This page tracks a search through 8 crystals that contain cadmium for a band gap of 1.07 eV within 0.01 eV, with each candidate calculated separately in VASP at the HSEsol level. These calculations start from structures that had already been relaxed with HSE06. For guidance, the table below gives the known mean atomic mass of each candidate.

| candidate | structure | mean atomic mass (u) |
|---|---|---|
| Mg2ZnCdO4 | P3m1 | 36.3 |
| ZnCdCu4Sn2S8 | C2 | 57.9 |
| Cd4HgTe4Se | Imm2 | 124.0 |
| CdCuAgSiTe4 | I-4 | 102.8 |
| GaInCd4Ag2Se8 | Amm2 | 92.6 |
| GaCd2AgSe4 | I-42m | 89.8 |
| Cd6SeS5 | P-62m | 76.1 |
| InCd2AgSe4 | I-42m | 95.4 |

To pick candidates, we rely on what earlier results for crystals that contain cadmium show: those with a higher mean atomic mass mostly have a smaller band gap. The search begins with GaInCd4Ag2Se8, at 1.15 eV. The target lies below this value. The next crystal should have a higher mean atomic mass, and InCd2AgSe4, at 95.4 u, is chosen. Its result is 1.07 eV. This crystal meets the tolerance, and the search closes after two runs.